A crystal with a chosen formation energy among crystals that contain lithium

Among 13 crystals that contain lithium, we search for a formation energy of −1.471 eV/atom, with a tolerance of 0.100 eV/atom. The formation energy is calculated for one candidate after another, with LDA in the unnamed plane-wave code.

Earlier calculations give the mean nearest-neighbour distance for each candidate. They are listed in the table below.

```
candidate           mean nearest-neighbour distance (Å)
Li2BiSbO6 (P4/m)                                   2.05
Li3PSe3S (Cm)                                      2.23
Li2VBiO6 (P4/m)                                    1.97
Li8TiO6 (P6_3cm)                                   1.87
LiTi2O4 (spinel)                                   1.96
Li2TaNbO6 (P4/mmm)                                 2.10
LiTa2AgO6 (R32)                                    2.00
LiAuSb (P-43m)                                     2.73
LiAuSb (P4/nmm)                                    2.74
LiTiPO5 (Pnma)                                     1.64
Li3PSe2S2 (Fmm2)                                   2.22
LiAg7 (Fm-3m)                                      2.81
Li8SiO6 (P6_3cm)                                   1.81
```

I used a trend from earlier results for crystals that contain lithium. In these, a larger mean nearest-neighbour distance mostly comes with a higher formation energy. Our first candidate is LiAuSb (P4/nmm), with a calculated formation energy of −0.200 eV/atom. The value is too high, so the next crystal needs a smaller mean nearest-neighbour distance. We try Li3PSe3S (2.23 Å) and get −0.830 eV/atom. The last two results give a linear estimate of about 1.71 Å for the mean nearest-neighbour distance. Among those left, LiTiPO5 is nearest, at 1.64 Å. It gives −2.953 eV/atom. A linear estimate from the last two results gives a mean nearest-neighbour distance of about 2.05 Å. Li2BiSbO6 is the closest of the remaining candidates, with 2.05 Å. It gives −1.529 eV/atom. That matches the target of −1.471 eV/atom within the tolerance. The search ends with this crystal.